Here we look for the pressure at which the mean nearest-neighbour distance of LuYAl2O6 (R32) equals 1.958 Å, within 0.001 Å, based on MACE-MPA-0 calculations in MACE. Runs are available only at the following settings: 0, 1.5, 3 and 6 GPa.

The first calculation is done at 0 GPa and comes out at 1.963 Å.
The value so far is too high. Since pressure usually brings the atoms closer together, the next setting to try is 1.5 GPa, and it gives 1.958 Å.
The result lies within the tolerance, and the search is finished.